The share of As replaced by N is adjusted until the density of Ga3In2As5 (C2) lies within 0.06 g/cm³ of 6.21 g/cm³. Each run uses PBEsol as implemented in Quantum ESPRESSO. The available runs cover the settings 0, 40, 60, 80 and 100 %. No other setting can be run.

The search begins at 100 %, which gives 6.57 g/cm³. The first run was made at an extreme setting. Its result was too high. This left only the settings on one side as candidates. The next choice was 80 %, which gave 6.43 g/cm³. Drawing a straight line through the last two points places the target near 49 %. At 40 %, the nearest setting, the result is 6.00 g/cm³. A straight line through the last two runs reaches the target at about 60 %. The nearest available setting is 60 %, which gives 6.23 g/cm³. This value is within the tolerance. The search ends after four runs.